Target: a bulk modulus of 74.2 GPa, within 5.0 GPa, among 13 crystals that contain cadmium. Each candidate is calculated separately with PBEsol in VASP 6.6.1.

The candidates and their formation energy, taken from earlier calculations:

```
candidate      structure  formation energy (eV/atom)
MgIn4CdO8          F-43m                     -1.7443
Cd3HgSeS3             Pm                     -0.4956
K2ZnCdSb2          P-6m2                     -0.3418
MgBeCd2Te4          P3m1                     -0.4091
Cd2SnPbP4            I-4                      0.0193
Cd2PI               P3m1                     -0.2505
ZrCdO3               R-3                     -2.5280
CaCdO2            P4/mmm                     -2.0929
RbKCd2F6           Fm-3m                     -2.4203
LuCdSn      half-Heusler                     -0.1733
Mg2ZnCdO4           P3m1                     -1.9546
In2CdS4           spinel                     -0.6295
Cd4Te3Se            Amm2                     -0.4093
```

Among crystals that contain cadmium, a higher formation energy mostly goes with a lower bulk modulus, according to earlier results. The choice of the next candidate follows this trend.

Starting with MgBeCd2Te4 gives 42.3 GPa. Since the result falls short of the target, the search turns to In2CdS4, whose formation energy is lower, at -0.6295 eV/atom. Its result is 72.5 GPa. This meets the target within the tolerance, and the search among the crystals ends here.